### Searching among crystals that contain silicon for a wanted estimated Vickers hardness

This section searches 15 crystals that contain silicon for one with an estimated Vickers hardness of 11.96 GPa. A deviation of 0.50 GPa is allowed. Each candidate is calculated separately with r2SCAN in the unnamed code.

Earlier calculations give the bulk modulus for every candidate. We collect them in the following table.

```
candidate  structure  bulk modulus (GPa)
SiGe3          P-4m2                  78
Si3Ge5         P-43m                  81
Si7Ge8Sn       F-43m                  79
SiSn3C4        P-43m                 157
SiSn4           R-3m                  49
Si5Ge6Sn          C2                  78
Si3SnC4        P-43m                 201
SiGe4           R-3m                  77
Si13Sn            R3                  91
Si2Ge3Sn      Cmc2_1                  74
Si7Ge5          P3m1                  86
SiSn            C2/m                  64
Si7Sn           Pmm2                  87
SiGe7         Pmn2_1                  75
SiSnC2          P3m1                 173
```

Among crystals that contain silicon, a higher bulk modulus mostly goes with a higher estimated Vickers hardness. This is known from earlier results. It helps us choose the next candidate. The first candidate is SiSn4. Its estimated Vickers hardness comes out as 4.27 GPa. This result is too low. So the next candidate should have a higher bulk modulus. I chose Si13Sn, with a bulk modulus of 91 GPa. It gives 9.66 GPa. The last result is below the target. So I looked for a higher bulk modulus. SiSn3C4 has a bulk modulus of 157 GPa and gives 16.43 GPa. After three runs, no matching crystal was found. The search rule and the earlier results set the expected bulk modulus between 91 GPa and 157 GPa. However, no untried candidate has a bulk modulus in this interval. The nearest result belongs to Si13Sn, with a value of 9.66 GPa.